## Lattice parameter a of H4C9N2O (C2/m) as a function of pressure

Calculations with r2SCAN+D3(BJ), performed in the unnamed plane-wave code, are used to determine the pressure at which H4C9N2O (C2/m) attains a lattice parameter a of 10.20 Å, within 0.02 Å. Runs are restricted to the settings 0, 1, 2 and 4 GPa.

The first run, at 2 GPa, gives 10.08 Å. At this stage the result was too low. It is known that pressure usually shortens the lattice parameters. Accordingly, the search moved to 1 GPa, where the calculated value was 10.20 Å. This result lies within the tolerance, and the search ended.